For Ti3Al (P6_3/mmc), I look for the biaxial strain in the (0001) plane at which the volume per atom comes to 16.313 Å³, within 0.030 Å³, using PBE in GPAW. The available runs cover -2.25, -1.5, -0.75 and 0 %, with nothing in between.

Starting at -0.75 %, I get a value of 16.501 Å³.
So far the value comes out too high. I choose -2.25 % next because stretching a crystal usually gives it more volume, and it gives 16.134 Å³.
The linear estimate from the last two runs puts the target at about -1.52 %. At -1.5 %, the closest setting I can use, the value is 16.320 Å³.
It falls within the tolerance, which ends the search after three runs.